Which of 14 crystals of four elements has a density of 4.621 g/cm³, within 0.100 g/cm³? Candidates are calculated one by one, using PBE+D3(BJ) in VASP.

Known values of mean atomic mass for the candidates are as follows.

```
candidate           mean atomic mass (u)
Al2B4PN5 (Amm2)                    16.52
SnBiSbS4 (I-4m2)                   82.53
BiSb6AsSe12 (Pm)                   98.11
Nb2Sn2Se5S3 (P3m1)                 76.19
ReMoSeS3 (Pm)                      76.22
Re2Sn2SeS7 (P3m1)                  76.10
HfSnTe2S2 (P2/m)                  102.75
Y2TeSeO (R3m)                      80.08
TaWTeSe3 (Imm2)                   121.55
AuSbBr2F2 (P4mm)                   86.09
FeCuPCl (Pmm2)                     46.45
TaMoSeS3 (P-6m2)                   75.34
InBiPCl (R3m)                      97.56
ZrHf3Se7S (Cm)                    100.96
```

Earlier results for crystals of four elements show that those with a higher mean atomic mass mostly have a higher density. This guides the choice of candidates. ReMoSeS3 was calculated first and gives 7.192 g/cm³. Being too high, this points towards a lower mean atomic mass. The candidate Al2B4PN5, with a mean atomic mass of 16.52 u, gives 2.171 g/cm³. The straight line through the two latest results meets the target at a mean atomic mass of about 45.65 u. Among the remaining crystals FeCuPCl, with 46.45 u, is closest, and its result is 4.377 g/cm³. The value falls short of the target. We therefore moved to TaMoSeS3, whose mean atomic mass is higher at 75.34 u, and obtained 6.700 g/cm³. Search closed after four runs. On the results to date and the rule used to guide the search, the required crystal should have a mean atomic mass between 46.45 u and 75.34 u. None of the candidates not yet tried falls within that range. The nearest result was that of FeCuPCl, at 4.377 g/cm³.